In this exercise we search among 9 zinc-doped crystals for one whose substitution energy is 2.6 eV within 0.1 eV. Each candidate is calculated in turn with MACE-MPA-0 in MACE.

Earlier calculations give the change in volume per atom of each candidate, as listed in the table below.

| candidate | crystal structure | defect | change in volume (%) |
|---|---|---|---|
| MgRh2O4 | spinel | Zn-doped, cell of 28 atoms | −0.078 |
| La2GaIn | P4/mmm | Zn-doped, cell of 32 atoms | −0.111 |
| AlGa3O6 | R3 | Zn-doped, cell of 40 atoms | 0.783 |
| AlGaO3 | R-3 | Zn-doped, cell of 40 atoms | 0.800 |
| Ca3Ag3SbAs2 | P-62m | Zn-doped, cell of 54 atoms | −0.239 |
| CoNi3Si8 | Pmmm | Zn-doped, cell of 24 atoms | 2.393 |
| Ga2InN3 | P6_3mc | Zn-doped, cell of 36 atoms | −1.405 |
| Al3Ga3AsP5 | Cm | Zn-doped, cell of 24 atoms | 0.219 |
| Ga4GeO8 | C2/m | Zn-doped, cell of 26 atoms | 0.857 |

The search is guided by a trend seen in earlier results for zinc-doped crystals. In these, the ones with a larger change in volume per atom mostly have a higher substitution energy as well. We start with Zn-doped La2GaIn, for which the calculation gives 0.4 eV. This is too low, so we turn to a crystal with a larger change in volume per atom: Zn-doped CoNi3Si8, whose change in volume per atom is 2.393 %. It gives 3.1 eV. This is too high, so we turn to a crystal with a smaller change in volume per atom: Zn-doped Ga4GeO8, whose change in volume per atom is 0.857 %. It gives 2.6 eV. This is the crystal we were looking for, and it took three runs to find it.